The aim is to find the number of layers at which the band gap of SnF4 (I4/mmm) equals 5.049 eV to within 0.040 eV. Calculations were performed with r2SCAN+rVV10 in VASP 6.6.1. Structural relaxation was carried out beforehand with r2SCAN+D3(BJ). The computed settings are restricted to 1, 2, 3 and 4 layers.

At 4 layers, the first calculation yields 4.313 eV. An end setting was used first and its value is too low. Only one side is left to search, and 2 layers comes next, with 4.666 eV. The target has not yet been reached in this direction. A run further on, at 1 layer, gives 5.074 eV. The deviation from the target of 5.049 eV is within the tolerance, and the search ends after three runs.

The complete set of runs, in the order performed, is given in the following table.

| layers | band gap (eV) |
|---|---|
| 4 | 4.313 |
| 2 | 4.666 |
| 1 | 5.074 |